# Looking through crystals that contain scandium for a given maximum zone-centre phonon frequency without LO shift

The question is which of 11 crystals that contain scandium has a maximum zone-centre phonon frequency without LO shift of 844 cm⁻¹, within 20 cm⁻¹. The maximum zone-centre phonon frequency without LO shift is calculated for one candidate at a time with MACE-MPA-0 in MACE. For each candidate, the table below lists the volume per atom from earlier calculations.

| candidate | structure | volume per atom (Å³) |
|---|---|---|
| BaSc2SnO6 | P4/mmm | 14.146 |
| LiScNb2O6 | P4/mmm | 12.685 |
| Sc2AlN3 | P-3m1 | 10.506 |
| ScHfSi | P6_3/mmc | 18.541 |
| Sc2CoSn | P4/mmm | 19.047 |
| Sc2Ru2AsP | P-6 | 15.823 |
| ScTiInSiO7 | P1 | 12.995 |
| Sc2ZrS2N2 | P-6m2 | 16.980 |
| ScBP2 | Cm | 15.705 |
| GdSc3O6 | Cm | 14.326 |
| ScTi2CuO6 | I-42m | 10.817 |

The choice is guided by earlier results for crystals that contain scandium. In these, crystals with a larger volume per atom mostly have a lower maximum zone-centre phonon frequency without LO shift.

I start with ScHfSi, which gives 308 cm⁻¹. Since the value is too low, a smaller volume per atom is needed. LiScNb2O6 has 12.685 Å³ and gives 711 cm⁻¹. A straight line through the last two results puts the target at a volume per atom of about 10.752 Å³. Of those left, ScTi2CuO6 comes nearest (10.817 Å³). It gives 835 cm⁻¹. So this is the crystal that fits the target of 844 cm⁻¹. The search ends after three runs.